Selection by formation energy among crystals of three elements

Among 16 crystals of three elements, one with a formation energy of -3.10 eV/atom, within 0.10 eV/atom, is sought. Candidates are calculated one at a time with PBE+U in VASP. Earlier calculations provide the volume per atom of every candidate, listed below.

```
candidate             volume per atom (Å³)
Eu3Al2Ru6 (Im-3m)                    18.50
Gd3Ga2Au6 (Im-3m)                    21.94
ScCrO3 (Pnma)                        10.42
Na2Co2O3 (P2_1/c)                    13.12
Na4Co3O6 (Cm)                        14.49
Nd3Eu2Hg3 (P6_3/mcm)                 32.16
BaCo2O3 (Cmmm)                       15.92
GaCoO3 (Cmcm)                        10.49
Li3Mn2F7 (C2/c)                      11.71
VPb2O4 (P4_2/mbc)                    16.67
VTl3F6 (R-3m)                        20.67
FeAg4F7 (F-43m)                      18.85
BiFeO3 (R3c)                         12.81
EuMgTl (Pnma)                        30.28
Hf2FeO5 (Cmcm)                       13.74
GdAlPb (Cmcm)                        25.84
```

The choice is guided by earlier results for crystals of three elements: where the volume per atom is larger, the formation energy is mostly higher as well. The first candidate is Eu3Al2Ru6, with a formation energy of 0.03 eV/atom. This is too high, so a crystal with a smaller volume per atom comes next: ScCrO3, with 10.42 Å³. It gives -3.13 eV/atom. ScCrO3 meets the target of -3.10 eV/atom with -3.13 eV/atom, after two runs.